### Which strain along [111] under uniaxial stress puts the volume per atom of W (bcc) where we want it

The question is at which strain along [111] under uniaxial stress the volume per atom of W (bcc) reaches 16.07 Å³, within 0.01 Å³. I answered it with PET-OMat-S calculations in UPET. The settings available are -2.25, -1.5, -0.75 and 0 %. No other values can be run.

The first run, at -2.25 %, gives 16.02 Å³.

At this point the result is too low. The physics helps here: stretching a crystal usually gives it more volume. So -1.5 % is the sensible next step, and it returns 16.07 Å³.

That is within the tolerance, so the search stops here.